A target shear modulus among crystals of two elements

The question is which of 12 crystals of two elements has a shear modulus of 86.6 GPa. A tolerance of 4.0 GPa is allowed. Each candidate is calculated one at a time with MACE-MPA-0 in MACE 0.3.16. The mean nearest-neighbour distance of every candidate is known from earlier calculations. It is shown below.

```
candidate  structure  mean nearest-neighbour distance (Å)
ZnCu       CsCl type                                2.566
Co3Pt2          C2/m                                2.570
Co2Rh           Immm                                2.553
FeCo3           C2/c                                2.475
Al5Hg           P2/m                                2.823
TlCd3           R-3m                                3.163
PdS         P4_2/mmc                                2.356
Al5Co           P2/m                                2.611
Co8Pt         I4/mmm                                2.462
Co3Pd2          C2/m                                2.543
FeCo       CsCl type                                2.474
TiCu          P4/mmm                                2.720
```

For crystals of two elements, mean nearest-neighbour distances and shear moduli mostly move in opposite directions in earlier results. So a larger mean nearest-neighbour distance points to a lower shear modulus. The choice follows this rule.

1. First candidate: Co8Pt, with a shear modulus of 110.7 GPa.
2. The value is too high. We choose Co3Pt2, whose mean nearest-neighbour distance is larger, at 2.570 Å. It returns 101.7 GPa.
3. A straight line through the last two results puts the target at a mean nearest-neighbour distance of about 2.751 Å. Among those left, TiCu comes nearest, at 2.720 Å. It gives 33.4 GPa.
4. Draw a straight line through the last two points. It meets the target near a mean nearest-neighbour distance of 2.603 Å. Al5Co is closest, at 2.611 Å, and yields 34.2 GPa.

Result: no crystal found. According to the rule that guided the search, the mean nearest-neighbour distance should fall between 2.570 Å and 2.611 Å. The untried candidates all lie outside this range. The nearest value came from Co3Pt2, with 101.7 GPa. In total, four runs were made.